### Films that contain lead: locating a crystal with a chosen electron affinity

The goal is an electron affinity of 2.7 eV, within 0.1 eV. We test 11 films that contain lead one by one, using PBE in VASP. The crystal structures were relaxed with PBEsol beforehand. Earlier calculations provide the following values of band gap.

```
candidate        crystal structure                    film  band gap (eV)
Pb3Te2Se(10-10)              P-3m1                  15.5 Å            0.6
Pb6Te3Se2S(010)               C2/m                  13.2 Å            0.7
PbS2(100)                   I4/mcm                  12.1 Å            0.4
SnPbTeSe(11-20)                R3m                   8.8 Å            0.7
CdPbTeSe(11-20)                R3m                   8.5 Å            0.9
Pb5Te2Se2S(010)                R3m                   6.6 Å            0.5
PbBr2(100)                  rutile                  17.6 Å            2.6
Pb2SeS(11-20)                 R-3m                   8.5 Å            1.2
CdPbO2(010)                 P2_1/m                   4.0 Å            2.2
BaPbH2Cl2(100)                   –  9 Å, Pb at the surface            2.2
PbTe(110)                rock salt                  11.5 Å            0.3
```

The choice follows a trend from earlier results for films that contain lead: where the band gap is larger, the electron affinity is mostly smaller.

The first candidate is Pb2SeS(11-20). Its electron affinity comes out at 3.4 eV.

Since the value is too high, we try CdPbO2(010). Its band gap of 2.2 eV is larger. The result is 2.7 eV.

It meets the target within the tolerance. The search ends after two runs.